# A crystal with a chosen substitution energy among point defects in crystals that contain tin

One candidate at a time, SevenNet-l3i5 calculations in SevenNet 0.13.0 give the substitution energy of 12 point defects in crystals that contain tin, until one reaches 4.96 eV within 0.20 eV.

The candidates and their changes in volume per atom, as found in earlier calculations, are these:

| candidate | crystal structure | defect | change in volume (%) |
|---|---|---|---|
| HfGeSn2N4 | Cm | Al-doped, cell of 32 atoms | -0.390 |
| MgCu4Sn | F-43m | Bi-doped, cell of 24 atoms | 1.400 |
| SiSn3O8 | Cmmm | N-doped, cell of 24 atoms | 0.987 |
| CaSnF6 | R-3 | Sb-doped, cell of 32 atoms | 1.471 |
| La5Sn3O | I4/mcm | S-doped, cell of 36 atoms | 1.356 |
| Si3Sn2C | P3m1 | Co-doped, cell of 24 atoms | -1.597 |
| CdSnO3 | Pnma | Ge-doped, cell of 40 atoms | -1.835 |
| GeSn3O8 | Immm | P-doped, cell of 24 atoms | 6.561 |
| Sr3Ti2SnO9 | P4/mmm | P-doped, cell of 30 atoms | 16.306 |
| Ba2SnO4 | I4/mmm | Pb-doped, cell of 35 atoms | 1.529 |
| Ge5SnN8 | R-3m | C-doped, cell of 28 atoms | 0.337 |
| Mn3SnC | Pm-3m | Cl-doped, cell of 35 atoms | 6.331 |

For point defects in crystals that contain tin, previous calculations show a trend: the change in volume per atom and the substitution energy mostly rise together. A larger change in volume per atom therefore suggests a higher substitution energy.

The first candidate is Co-doped Si3Sn2C, with a substitution energy of 0.83 eV. Too low. The next candidate should have a larger change in volume per atom, so we take Cl-doped Mn3SnC (6.331 %). Its result is 1.90 eV. The last value is too low. A larger change in volume per atom points to P-doped Sr3Ti2SnO9, at 16.306 %, which gives 5.45 eV. To lower the result, we choose P-doped GeSn3O8, whose change in volume per atom of 6.561 % is smaller. The calculation gives 5.06 eV. This crystal is therefore the one sought, and the search ends after four runs.